The aim is the share of Ni replaced by Pt at which Ta2Ni (I4/mcm) has a Poisson's ratio of 0.332 (tolerance 0.001). Runs were done with PET-OMat-S in UPET. Only 0, 25, 50, 75 and 100 % can be run, and nothing in between.

A first run at 100 % yields 0.316. Too low at the extreme setting means the remaining settings are all on one side. The next run uses 50 % and returns 0.325. A straight-line estimate through the last two runs gives about 11 %. Running the nearest setting, 0 %, yields 0.344. Fitting a line through the last two results puts the target near 32 %. I ran the nearest setting, 25 %: 0.332. That is close enough to 0.332 to be within the tolerance, so no further runs are needed.